Tuning the volume per atom of NaHO (Cmcm) by biaxial strain in the (001) plane

We searched for the biaxial strain in the (001) plane that brings the volume per atom of NaHO (Cmcm) to 10.93 Å³ within 0.02 Å³, calculating each setting with PBE in VASP. The available runs are restricted to -3, -2, -1 and 0 %, and intermediate settings were not computed.

A first calculation at 0 % yields 11.24 Å³. It is known that stretching a crystal usually gives it more volume. As the value so far is too high, the search turned to -1 %, where the result was 11.09 Å³. By a linear estimate from the last two results the target lies near -2.1 %, so the next run was at -2 %, the closest available, giving 10.94 Å³. The result falls within the tolerance, so no further runs are needed. In total the search took three runs.